The question addressed here is what biaxial strain in the (100) plane gives Cu2SeS (P3m1) a volume per atom of 17.37 Å³, allowing a deviation of 0.02 Å³. It is answered by calculations with PBEsol in GPAW 26.7.0. Calculations are available only at -3, -2, -1 and 0 %.

The first run, at −3 %, gives 17.24 Å³. The result up to this point is too low. Given that stretching a crystal usually gives it more volume, the setting −2 % is taken next, and it gives 17.37 Å³. This result is close enough to the target, within the stated tolerance, and the search ends at this point.